### A target minimum direct gap among crystals of space group I4mm that contain oxygen

Which of these 15 crystals of space group I4mm that contain oxygen has a minimum direct gap of 2.68 eV, give or take 0.10 eV? We go through them one by one, computing the minimum direct gap with r2SCAN in GPAW. The starting point is a set of structures relaxed with PBE, a different method from the one behind these results.

Here is the mean atomic mass for each candidate, known before we start:

| candidate | mean atomic mass (u) |
|---|---|
| TiWO5 | 44.5 |
| MgTi2PbO6 | 42.3 |
| YMgGaO4 | 35.3 |
| CaTi2PbO6 | 43.9 |
| Ti2GePbO6 | 47.2 |
| WSnO5 | 54.6 |
| ZrWO5 | 50.7 |
| SrTi2PbO6 | 48.7 |
| BaTi2PbO6 | 53.6 |
| ScBiSeO2 | 73.0 |
| BaLaGaO4 | 58.6 |
| ScBiTeO2 | 82.7 |
| YGaPbO4 | 61.4 |
| SrYGaO4 | 44.3 |
| CaYGaO4 | 37.5 |

What guides the choice is a trend in earlier results for crystals of space group I4mm that contain oxygen: where the mean atomic mass is higher, the minimum direct gap is mostly smaller.

Beginning with ZrWO5, we get a minimum direct gap of 1.80 eV.

The value is too low. The next choice is therefore MgTi2PbO6, which has a lower mean atomic mass of 42.3 u, and its result is 3.14 eV.

A straight line through the last two results puts the target at a mean atomic mass of about 45.2 u. Among the candidates left, TiWO5 comes nearest with 44.5 u, and it gives 1.06 eV.

Since that is too low, CaTi2PbO6, with a lower mean atomic mass of 43.9 u, is next. Result: 2.74 eV.

That settles it: this crystal is the one we were looking for.